Using Quantum ESPRESSO 7.5 with WC, the search determines the pressure at which the minimum direct gap of KNbO3 (R3m) equals 2.717 eV, within a tolerance of 0.010 eV. No runs can be made between the listed settings, which are 0, 2, 4 and 6 GPa.

The initial run is made at 0 GPa and returns 2.992 eV. With the starting setting at the edge of what is available and its result above the target, the search can only proceed in one direction. It moves to 4 GPa, where the calculation returns 2.789 eV. Following a straight line through the previous two runs, the target should lie near 5.4 GPa. The nearest setting that can be used is 6 GPa, and it yields 2.713 eV. The value is close enough to the target, and the workflow ends the search at this point.